Suppose we need the band gap of NaRhO2 (R-3m) to be 1.255 eV, within 0.010 eV. Calculations with PBE in GPAW 26.7.0 tell us which biaxial strain in the (11-20) plane achieves this. Before these calculations, all structures were relaxed with PBEsol. Calculations are available only at the following settings: 0, +1, +2 and +3 %.

At +1 %, the first run gives 1.177 eV.

The value is too low, and the direction to move is not yet known, so a second run follows at +3 %. It yields 1.039 eV.

The last two runs, joined by a straight line, suggest about -0.1 %. We therefore try 0 %, the nearest available setting, which gives 1.249 eV.

That is close enough to the target of 1.255 eV, and the search stops.